Problem: find a crystal among 9 films with (100) faces with an ionisation energy of 4.9 eV, within 0.1 eV. Method: calculate the ionisation energy with PW91 in SIESTA 5.4.2, candidate by candidate. The structures used here come from an earlier relaxation with PBE.

Earlier calculations give the band gap of each candidate, as listed in the table below.

```
candidate        crystal structure    film  band gap (eV)
BaLi2Si(100)                  Pmmn   9.3 Å          0.417
Si2PbC3(100)                  Imm2   6.5 Å          0.263
CsClO3(100)                 Pmn2_1  13.1 Å          5.243
Ga2O3(100)                    C2/m  12.1 Å          1.881
LaAlO3(100)                 I4/mcm   8.1 Å          3.756
KAlF4(100)                   I-4m2  11.0 Å          6.107
CaMg2Sn2S5(100)             I4/mmm   8.0 Å          1.440
Mg5ZnO6(100)                  C2/m   4.5 Å          0.555
Mg2SiSnN4(100)                 I-4   4.7 Å          0.728
```

Among films with (100) faces, a larger band gap mostly goes with a higher ionisation energy, according to earlier results. We use this to choose the next candidate. The first candidate is CsClO3(100), with an ionisation energy of 6.0 eV. Since the value is too high, we choose LaAlO3(100), whose band gap is smaller, at 3.756 eV. Its result is 6.1 eV. Contrary to expectation, the result for LaAlO3(100) lies further from the target. The band gap is only a rough guide, and we continue. To bring the value down, we pick a crystal whose band gap is smaller: Ga2O3(100), at 1.881 eV. The result is 7.1 eV. With Ga2O3(100), the value moved away from the target instead of towards it. This shows that the band gap does not settle the matter alone, and the search continues. Since the value is too high, we choose Si2PbC3(100), whose band gap is smaller, at 0.263 eV. Its result is 4.9 eV. No further crystals need to be checked, since this one is within the tolerance of the target.